Among 8 crystals of space group Fm-3m, one with a volume per atom of 15.9 Å³, within 0.2 Å³, is sought. Candidates are calculated one at a time with PBEsol+D3(BJ)+ATM in GPAW.

The mean atomic mass of each candidate is already known:

| candidate | mean atomic mass (u) |
|---|---|
| Mn3Si | 48 |
| Ti3Sn | 66 |
| Ti3Ta | 81 |
| AlCu3 | 54 |
| Ti3Al | 43 |
| Fe3Ge | 60 |
| Ta3Ru | 161 |
| Ti3Si | 43 |

Earlier results for crystals of space group Fm-3m show that those with a higher mean atomic mass mostly have a larger volume per atom. This guides the choice.

The search starts with AlCu3: 11.7 Å³.

That is too low, so a crystal with a higher mean atomic mass comes next: Ti3Ta, with 81 u. It gives 16.1 Å³.

This is the crystal that was looked for, and the search ends.